We look for the crystal among 10 crystals that contain arsenic whose transverse speed of sound is 2.017 km/s, within 0.060 km/s, and calculate the transverse speed of sound of one candidate at a time with PBEsol+D3(BJ) in VASP.

The following table reports the volume per atom of each candidate as known from earlier calculations.

| candidate | structure | volume per atom (Å³) |
|---|---|---|
| In4SbAs3 | P-43m | 28.9 |
| TlAs | zinc blende | 29.3 |
| GaAs | zinc blende | 22.0 |
| Al4As3P | P-43m | 21.7 |
| Al4SbAs3 | P-43m | 23.8 |
| MgGeAsP | I2_12_12_1 | 22.7 |
| Al4AsP3 | P-43m | 20.5 |
| Sr3BiAs | Pm-3m | 37.3 |
| Ga4SbAs3 | P-43m | 23.4 |
| Al4As3P | Amm2 | 21.7 |

The choice follows a trend from earlier results for crystals that contain arsenic: those with a larger volume per atom mostly have a lower transverse speed of sound.

1. First in line is TlAs, with a calculated transverse speed of sound of 1.585 km/s.
2. Since the value is too low, the search moves to Al4SbAs3, whose volume per atom is smaller at 23.8 Å³. Its result is 3.021 km/s.
3. A straight line through the last two results puts the target at a volume per atom of about 27.6 Å³. Of the candidates left, In4SbAs3 comes nearest with 28.9 Å³, and it gives 2.006 km/s.

This crystal fits the target of 2.017 km/s, and the search concludes after three runs in total.